At which share of V replaced by Nb does the lattice parameter a of TaVN2 (P-6) reach 5.0367 Å, to within 0.0100 Å? Calculations with LDA in SIESTA answer the question. The available runs cover 0, 33.3, 66.7 and 100 % and nothing in between.

Starting from 66.7 %, the calculation gives 5.1118 Å. The value is above the target. One point gives no direction, so we try 100 % next and get 5.1663 Å. A linear estimate based on the last two runs lands at about 21 %, so the next run uses 33.3 %, the nearest available setting. It gives 5.0644 Å. A linear estimate from the last two results points to about 15 %. We run the nearest available setting, 0 %, and get 5.0059 Å. Between 0 % and 33.3 %, neighbours among the available settings, the results bracket the target of 5.0367 Å without either landing inside the tolerance. 33.3 % comes closest, at 5.0644 Å. Linear interpolation places the target at about 18 %.